For Zn2SeS (P3m1), the biaxial strain in the (0001) plane is sought at which the volume per atom equals 20.9 Å³ within 0.1 Å³. All runs use LDA in CP2K. Of all possible settings, only -2.4, -1.2, 0, +1.2 and +2.4 % are covered by calculations.

Starting at 0 % yields 20.2 Å³.

The value so far is too low. Since stretching a crystal usually gives it more volume, the next setting is +1.2 %, on the side this points to. It gives 20.6 Å³.

The last two runs, joined by a straight line, point to roughly +2.1 %. +2.4 % is the closest setting available and yields 20.9 Å³.

Here the result is close enough to 20.9 Å³ to fall within the tolerance, which ends the search.